Determination of the biaxial strain in the (001) plane at which Sc2InBiN4 (P4/mmm) attains a given strain normal to the plane

The strain normal to the plane of Sc2InBiN4 (P4/mmm) is to be brought to −1.40 %, with a tolerance of 0.10 %, by varying the biaxial strain in the (001) plane. All values are obtained from PET-OMat-S calculations in UPET 0.3.1. Calculations can be carried out at the following settings only: -2, -1, +1 and +2 %.

A starting value of 0.74 % is obtained at −1 %.

It is known that a crystal that is stretched in a plane usually gets thinner across it. With the current value too high, the setting is therefore moved to +1 %, and −0.71 % is obtained.

A straight line through the last two runs reaches the target at about +2.0 %. The nearest available setting is +2 %, which gives −1.38 %.

The result agrees with the target within the tolerance, so the search is stopped after three runs.

For reference, every run is summarized below in the order of execution.

<table>
<tr><th>strain (%)</th><th>normal strain (%)</th></tr>
<tr><td>−1</td><td>0.74</td></tr>
<tr><td>1</td><td>−0.71</td></tr>
<tr><td>2</td><td>−1.38</td></tr>
</table>